This section locates, by PET-OMAD-S calculations in UPET 0.3.1, the strain along [100] under uniaxial stress for which the mean nearest-neighbour distance of MoGe2 (Pnma) equals 2.5796 Å within 0.0006 Å. Calculations are available only at 0, +1.2, +2.4 and +3.6 %.

The first run, at 0 %, gives 2.5762 Å. It is known that stretching a crystal usually moves its atoms apart. As the result was too low, the search moved to +2.4 % and obtained 2.5836 Å. A straight line through the two most recent points meets the target near +1.1 %. The run at +1.2 %, the nearest possible setting, yields 2.5798 Å. This value falls within the tolerance, and no further runs are needed.